Among 10 films that contain oxygen, we look for an ionisation energy of 8.6 eV. Anything within 0.1 eV will do. The ionisation energy comes from HSE06 calculations in VASP, done for one candidate after another. All structures had already been relaxed with PBE. The calculations here used those structures.

Earlier calculations give the band gap of each candidate. They are listed below.

```
candidate       crystal structure                    film  band gap (eV)
PbAs2O6(11-20)              P-31m                   5.0 Å            4.9
Ag2O(111)                   Pn-3m                   5.6 Å            1.6
MgO(10-10)               P6_3/mmc                   9.1 Å            4.5
Ge2N2O(110)                  Imm2                   5.9 Å            2.6
NaBiO2(001)                  C2/c                   4.8 Å            3.5
ZrO2(100)                P4_2/nmc                  16.3 Å            5.0
CdSO4(100)                 Pmn2_1                   9.9 Å            4.6
Na2HgO2(110)                    –  7 Å, Hg at the surface            3.4
SiO2(100)                P4_12_12                   5.1 Å            7.4
Cu2O(111)                   Pn-3m                   9.9 Å            1.8
```

Among films that contain oxygen, a larger band gap mostly goes with a higher ionisation energy. This guides our choice.

First up: Na2HgO2(110). We get an ionisation energy of 5.8 eV.

With the result below the target, the search moved to SiO2(100), whose band gap is larger at 7.4 eV, and obtained 9.9 eV.

Above the target, so the next candidate should have a smaller band gap. ZrO2(100), at 5.0 eV, gives 6.7 eV.

The search is over, and it found no match. Keep in mind what the rule told us. The wanted band gap lies between 5.0 eV and 7.4 eV. Every untried candidate falls outside this range. For reference, SiO2(100) gave the closest result, 9.9 eV.